This memo reports a search among 12 crystals of three elements for one with a Debye temperature of 442.8 K, to within 10.0 K. Candidates are calculated one after another with PET-OMat-S using UPET.

Earlier calculations give the mean nearest-neighbour distance for every candidate, as listed below.

| candidate | structure | mean nearest-neighbour distance (Å) |
|---|---|---|
| V2CrRh5 | Imm2 | 2.6222 |
| AlCoPt2 | R3m | 2.5478 |
| Al8Ge5B | R-3m | 2.4766 |
| Hf3VO8 | Immm | 2.0239 |
| HfTa2C3 | I4/mmm | 2.2429 |
| MnFe2Ni9 | Cmmm | 2.4857 |
| FeCoB2 | Pbcm | 1.9748 |
| TiNiSi | half-Heusler | 2.4149 |
| Ga5P4N | Imm2 | 2.2259 |
| ZrHfSi2 | Pmc2_1 | 2.5977 |
| SrZrAl8 | C2/m | 2.7517 |
| Mn2HgTe3 | Imm2 | 2.7601 |

Earlier results for crystals of three elements show that those with a larger mean nearest-neighbour distance mostly have a lower Debye temperature. This guides the choice of candidates. The first candidate is Hf3VO8, and its Debye temperature comes out as 500.7 K. The value is above target. A larger mean nearest-neighbour distance should help, so Ga5P4N (mean nearest-neighbour distance 2.2259 Å) was run next and gives 443.2 K. The crystal meets the requirement, so no further candidates are checked. Total: two runs.